## ScAlIn2N4 (P2/m): adjusting biaxial strain in the (001) plane to reach a set strain normal to the plane

Goal: a strain normal to the plane of 1.09 % (within 0.10 %) for ScAlIn2N4 (P2/m), reached by changing the biaxial strain in the (001) plane. Calculations were done with PBE in the unnamed code. The possible settings were -2, -1, +1 and +2 %, and runs were restricted to these.

At −1 %, the first calculation gave 0.55 %. Because a crystal that is stretched in a plane usually gets thinner across it and the last result was too low, the next setting followed directly: −2 %. Its run gave 1.08 %. The target was met at −2 % with 1.08 %.